### Mean nearest-neighbour distance of HfVWC3 (P-3m1) versus pressure: search for a target value

Target: a mean nearest-neighbour distance of 2.1414 Å for HfVWC3 (P-3m1), within 0.0010 Å. The pressure is varied, and each run is calculated with MACE-MPA-0 in MACE 0.3.16. The available settings are limited to 0, 5, 10 and 15 GPa.

We start at 5 GPa and obtain 2.1589 Å. The result so far is too high. The search continues on the side indicated by the fact that pressure usually brings the atoms closer together, with 10 GPa giving 2.1495 Å.

By linear estimate from the last two runs, the target lies at about 14.3 GPa. The run at 15 GPa, the nearest setting available, gives 2.1408 Å. This satisfies the target within tolerance, and the search ends.